This section searches 14 films with (010) faces for one whose ionisation energy is 7.6 eV, within 0.2 eV. Each candidate is calculated in turn with LDA in SIESTA. The crystal structures had been relaxed with PBE before these calculations.

Values of the band gap for all candidates come from earlier calculations and are shown here.

| candidate | crystal structure | film | band gap (eV) |
|---|---|---|---|
| Si3Ge(010) | Imm2 | 19.3 Å, H-capped | 0.4 |
| Ga3SbAs2(010) | Imm2 | 18.8 Å | 0.3 |
| Cs3ClO(010) | Pnma | 6.7 Å | 1.4 |
| Si5Ge(010) | Imm2 | 11.7 Å, H-capped | 0.9 |
| Ga3InN4(010) | Cm | 8.3 Å | 1.0 |
| Si7Ge(010) | Cmm2 | 14.2 Å, H-capped | 0.4 |
| Si2GeN4(010) | P2_1/m | 6.0 Å | 1.5 |
| Li2TaNbO6(010) | Amm2 | 13.3 Å | 3.1 |
| GeSn(010) | P2_1/m | 4.4 Å, H-capped | 1.4 |
| SrMgF4(010) | Cmc2_1 | 7.4 Å | 6.2 |
| YTaO4(010) | P2/c | 11.1 Å | 4.0 |
| ZrHfO4(010) | P2_1/m | 7.2 Å | 3.5 |
| Al2SbP(010) | Cm | 10.4 Å | 0.7 |
| YScN2(010) | C2/m | 8.3 Å | 0.3 |

Among films with (010) faces, a larger band gap has mostly gone with a higher ionisation energy in earlier results, and the search uses this as a guide.

Cs3ClO(010) is calculated first. Its ionisation energy is 1.7 eV. With the value too low, a candidate with a larger band gap follows. SrMgF4(010), whose band gap is 6.2 eV, gives 8.1 eV. The result is too high. Turning to a smaller band gap, the next candidate is YTaO4(010) (4.0 eV), which gives 7.7 eV. The search ends here, as this crystal is the one that was looked for.